## Search among crystals that contain nickel for a target density of states near the Fermi level

A search was made among 9 crystals that contain nickel for a density of states near the Fermi level of 0.56 states/eV per atom, within 0.03 states/eV per atom, with each candidate calculated in turn using r2SCAN in the unnamed plane-wave code. Structural relaxation had been carried out separately, with PBE, prior to these calculations.

The mean atomic mass of each candidate was already known and is listed in the following table.

```
candidate   structure  mean atomic mass (u)
Co2NiSi6        P-3m1                    38
NiPtTe2         P-3m1                   127
Ti4CrFe2Ni        R3m                    52
Fe3CoNiPt        Amm2                    80
Fe2Co3Ni2        I4mm                    58
Ni4Pd            R-3m                    68
CoNi6Pt        P4/mmm                    76
PrNi2Sb2       I4/mmm                   100
NiCuF4           Cmmm                    33
```

For crystals that contain nickel, previous results indicated that the mean atomic mass and the density of states near the Fermi level mostly rose together, those with a higher mean atomic mass having a higher density of states near the Fermi level. This informed the selection. The first candidate was Fe3CoNiPt, whose density of states near the Fermi level came out as 0.87 states/eV per atom. To lower the result, a candidate with a lower mean atomic mass was selected, namely Ti4CrFe2Ni (52 u). It gave 0.55 states/eV per atom. The value agreed with the target of 0.56 states/eV per atom, so this crystal was taken as the one sought.